## Selecting among films that contain zinc by band gap

Task: find which of 13 films that contain zinc has a band gap of 1.01 eV, within 0.09 eV. Band gap is calculated one candidate at a time with PBEsol in VASP 6.6.1.

For each candidate, the mean nearest-neighbour distance is available from earlier calculations. The values are as follows.

| candidate | crystal structure | film | mean nearest-neighbour distance (Å) |
|---|---|---|---|
| Zn5TeSeS3(100) | Imm2 | 3.9 Å | 2.2974 |
| Mg2ZnO3(001) | Immm | 17.9 Å | 2.0701 |
| ZnS(110) | – | 10 Å, S at the surface | 2.2778 |
| MgZnHg3Te5(100) | Imm2 | 6.8 Å | 2.7222 |
| Mg3Zn2O5(010) | Immm | 4.2 Å | 2.1057 |
| ScZnInO4(11-20) | R3m | 5.1 Å | 1.9632 |
| Zn3Cd2Te2S3(11-20) | R3m | 8.2 Å | 2.3911 |
| ZnAlAsSe(11-20) | R3m | 6.0 Å | 2.4087 |
| Zn2PI(11-20) | R3m | 8.1 Å | 2.3615 |
| CaZn2SbAs(11-20) | P3m1 | 8.5 Å | 2.6067 |
| MgZnHgS3(11-20) | P3m1 | 6.0 Å | 2.3534 |
| Ti2ZnAg(110) | P4/mmm | 4.0 Å | 2.6722 |
| ZnAu3(111) | Cu3Au type | 11.6 Å | 2.8201 |

In earlier results for films that contain zinc, the mean nearest-neighbour distance and the band gap mostly move in opposite directions. A candidate with a larger mean nearest-neighbour distance is therefore expected to have a smaller band gap.

ZnS(110) is calculated first and gives 2.40 eV. The result is above target. Next is MgZnHg3Te5(100), with a larger mean nearest-neighbour distance of 2.7222 Å, giving 0.99 eV. The result lies within the tolerance, so the search stops at this crystal.